Identification of a crystal with a given formation energy among crystals that contain strontium

The target is a formation energy of -3.2547 eV/atom, with a tolerance of 0.1000 eV/atom, and the candidates are 15 crystals that contain strontium. Their formation energy is calculated individually with PBE+D3(BJ) in GPAW. Earlier calculations provide the mean nearest-neighbour distance for all candidates. These values are collected below.

| candidate | mean nearest-neighbour distance (Å) |
|---|---|
| SrSbSe2F (P4/nmm) | 2.596 |
| Na4SrTe2F2 (P4/mmm) | 2.614 |
| SrZrI2O2 (P4mm) | 2.566 |
| SrZrTe6 (Amm2) | 3.061 |
| SrSi2 (P6/mmm) | 2.670 |
| Sr2SnPbF8 (P4mm) | 2.305 |
| BaSrH3NO6 (P-6) | 1.360 |
| SrBiS2F (P4/nmm) | 2.565 |
| Na4SrS2F2 (P4/mmm) | 2.454 |
| Sr3PbO (Pm-3m) | 2.783 |
| SrZrC2I2 (Cm) | 2.273 |
| Sr2N (R-3m) | 2.596 |
| SrCdSi (P-6m2) | 2.864 |
| Na4SrSe2F2 (P4/mmm) | 2.510 |
| SrCa2SnF8 (P4mm) | 2.246 |

Among crystals that contain strontium, a larger mean nearest-neighbour distance has mostly gone with a higher formation energy in earlier results, and the choice is made accordingly.

SrSbSe2F is calculated first and gives -1.7460 eV/atom. This is too high, so a crystal with a smaller mean nearest-neighbour distance is taken next: SrCa2SnF8, with a mean nearest-neighbour distance of 2.246 Å. It gives -3.3183 eV/atom. This is the crystal that was looked for, and the search stops here.